### Lattice parameter a among crystals with the cubic perovskite structure

Among 9 crystals with the cubic perovskite structure, one with a lattice parameter a of 5.52 Å, within 0.05 Å, was sought. Candidates were calculated one after another with PBE, using VASP 6.6.1.

The following table gives the known mean atomic mass of each candidate.

| candidate | mean atomic mass (u) |
|---|---|
| HfBiBr3 | 125.44 |
| CaNdAu3 | 155.05 |
| HoPdAs3 | 99.22 |
| GaInPb3 | 161.23 |
| CdIrS3 | 80.16 |
| InPtCl3 | 83.25 |
| CsSnI3 | 126.46 |
| SrHfO3 | 62.82 |
| TiSeS3 | 44.60 |

For crystals with the cubic perovskite structure, earlier results indicated that the lattice parameter a was mostly larger where the mean atomic mass was higher. This rule guided the search.

First, SrHfO3 was taken, giving a lattice parameter a of 4.14 Å. Since the value fell short of the target, the next candidate was GaInPb3, with a higher mean atomic mass of 161.23 u. Its result was 5.86 Å. The straight line through the last two points reached the target at a mean atomic mass near 141.78 u. The next candidate was therefore CaNdAu3, whose mean atomic mass is 155.05 u. It gave 5.23 Å. After three runs, the search ended without a match. The results so far and the rule that guided the search placed the mean atomic mass of the wanted crystal between 155.05 u and 161.23 u, but none of the untried candidates fell in that range. The closest result was that of CaNdAu3, at 5.23 Å.